**Finding the biaxial strain in its plane at which Ti2Se3S (single layer) reaches a set film height**

Aim: find the biaxial strain in its plane at which the film height of Ti2Se3S (single layer) reaches 3.27 Å, within 0.01 Å. Calculations with PET-MAD-S 1.6+D3(BJ) in UPET answer this. Calculations can be done at 0, +1.5, +3 and +4.5 % and at no other setting.

First run at 0 %. Result: 3.33 Å. The value from the first run is too high. That run used an extreme setting, so only one direction is left. We take +3 % next. The result is 3.27 Å. The result is close enough to the target. No further run is needed.